At which biaxial strain in the (010) plane does the strain normal to the plane of Co2GeSeS2 (P2_1) reach -0.5 %, within 0.1 %? Calculations with PET-OMat-S in UPET 0.3.1 answer the question. Calculations are available only at -2.4, -1.2, +1.2 and +2.4 %.

Starting at +2.4 %, the result is -0.9 %. The value found up to this point is too low. A crystal that is stretched in a plane usually gets thinner across it, so the search moves to -1.2 %, where the result is 0.5 %. On a straight line through the last two runs, the target falls at roughly +1.4 %. The next run is therefore at +1.2 %, which gives -0.5 %. This meets the target: at +1.2 % the value is -0.5 %, close enough to -0.5 %. The search took three runs.